Searching crystals that contain tin for a target density

The search covers 13 crystals that contain tin, looking for a density of 5.128 g/cm³ with a tolerance of 0.200 g/cm³. Each candidate is calculated separately with rSCAN in VASP 6.6.1. The mean atomic mass of each candidate is already known and listed below.

| candidate | structure | mean atomic mass (u) |
|---|---|---|
| SnO2 | I4_1/amd | 50 |
| Ti2SnPb3O9 | Pm | 65 |
| Ni2PdSn | Heusler | 86 |
| Ge3Sn | Fm-3m | 84 |
| Si2GeSnC2 | Cm | 45 |
| Si4Ge7Sn5 | P3m1 | 76 |
| TiSn | P6_3/mmc | 83 |
| La2Au2GeSn | P3m1 | 144 |
| SiSn | zinc blende | 73 |
| Hf2SnO6 | C2 | 64 |
| Cu2HgSnSe4 | I-42m | 95 |
| SnSe | CsCl type | 99 |
| Si5Ge3SnC3 | P3m1 | 43 |

Among crystals that contain tin, a higher mean atomic mass mostly goes with a higher density, according to earlier results. The search uses this trend to pick the next candidate. For Cu2HgSnSe4, the first candidate, the result is 6.406 g/cm³. Since the result exceeds the target, the next choice is Si4Ge7Sn5, whose mean atomic mass of 76 u is lower. It yields 4.886 g/cm³. Following a straight line through the two latest results, the target lies at a mean atomic mass near 79 u, so TiSn (83 u), the nearest remaining candidate, is tried and gives 5.133 g/cm³. This is the crystal that matches 5.128 g/cm³, found after three runs.